**Searching sheets that contain iodine for one with the wanted ionisation energy**

I went looking among 11 sheets that contain iodine for one with an ionisation energy of 6.1 eV (tolerance 0.1 eV), running VASP with r2SCAN+rVV10 on one candidate after another. The atomic positions and cells were taken from a prior PBE+D3(BJ) relaxation. I already had the band gap of every candidate from previous calculations, listed below.

| candidate | form | band gap (eV) |
|---|---|---|
| SbI3 | 3 layers | 2.266 |
| CdI2 | single layer | 2.851 |
| PbI2 | 2 layers | 2.810 |
| Sb2S2IBr | 2 layers | 1.932 |
| AgI | 3 layers | 1.852 |
| Li4I2O | 2 layers | 5.099 |
| SnPbI6 | single layer | 0.968 |
| BiI3 | 3 layers | 2.725 |
| AuI | 2 layers | 1.746 |
| NbIBrO | single layer | 1.149 |
| CdGeI4 | 3 layers | 2.179 |

Among sheets that contain iodine, a larger band gap has mostly gone with a higher ionisation energy in earlier results. I let that steer which candidate to try.

1. I started with NbIBrO, whose ionisation energy came out at 5.6 eV.
2. That was too low. I tried SbI3 next, with a band gap of 2.266 eV, which is larger, and found 6.2 eV.

So this one fits, and I did not need to look further.